For ThSiO4 (I4_1/amd), we search for the thickness of a film with (110) faces that yields a band gap of 4.249 eV within 0.020 eV, running PBEsol calculations in the unnamed code. Runs are available at 5, 7.6, 10.1 and 12.6 Å and at no other settings.

The search starts at 5 Å, where the result is 3.875 eV. The initial run, at the extreme setting, undershoots. Since nothing lies further out, the search continues inward with 10.1 Å, which returns 4.238 eV. This meets the target of 4.249 eV within the tolerance, so no further runs are needed.